Can one of 12 crystals of three elements reach a density of 2.7 g/cm³? A match within 0.4 g/cm³ counts. We test candidates one after another with r2SCAN, run in VASP 6.6.1.

One property is known from the start: the mean atomic mass. The table lists it for every candidate.

| candidate | structure | mean atomic mass (u) |
|---|---|---|
| Cs3MgBr5 | I4/mcm | 91.39 |
| Zr5GaSn3 | P6_3/mcm | 98.00 |
| TaRu2Sn | Heusler | 125.45 |
| Mg14AgSb | P-6m2 | 35.62 |
| Ba2CdTe3 | Pnma | 128.31 |
| GaAgRe2 | P4/mmm | 137.50 |
| Ge2TeS | P4/mmm | 76.23 |
| Li2CdPb | Heusler | 83.37 |
| TiTaAl6 | Cmmm | 48.84 |
| TaVN | Cm | 81.97 |
| In5SbAs4 | I-4m2 | 99.55 |
| TiMn2Ga5 | I4/mmm | 63.29 |

For crystals of three elements, earlier results point one way. When the mean atomic mass is higher, the density is mostly higher too. That helps decide which candidate to try. We start with Zr5GaSn3. The result is 7.6 g/cm³. The result is above the target. We turn to a crystal with a lower mean atomic mass: TiMn2Ga5, at 63.29 u. Its result is 7.2 g/cm³. To bring the value down, we need a lower mean atomic mass. Mg14AgSb has 35.62 u and gives 2.7 g/cm³. This crystal is the one that was sought, and the search stops.